# Screening of crystals of space group Pmn2_1 for a target density of states near the Fermi level

This section searches 9 crystals of space group Pmn2_1 for a density of states near the Fermi level of 0.29 states/eV per atom, within 0.01 states/eV per atom. Calculations are done individually with VASP, using LAK. All calculations used geometries relaxed beforehand with r2SCAN. The table below gives the mean atomic mass for each candidate.

```
candidate  mean atomic mass (u)
PdPtSi2                   89.42
NiPtSi2                   77.49
CoPtSiGe                  88.68
PtIrSiGe                 122.00
NiPtSiGe                  88.62
NiPdSi2                   55.32
NiIrSi2                   76.77
CoNiSi2                   43.45
Ge2SnPb                  117.79
```

Among crystals of space group Pmn2_1, a higher mean atomic mass has mostly been found together with a lower density of states near the Fermi level in earlier results. This trend is used to select candidates.

The first candidate is NiIrSi2. Its density of states near the Fermi level comes out as 0.15 states/eV per atom. Too low. Moving to a lower mean atomic mass, the next run is CoNiSi2 (mean atomic mass 43.45 u), with a result of 0.30 states/eV per atom. With this result the target of 0.29 states/eV per atom is met. This is the crystal sought.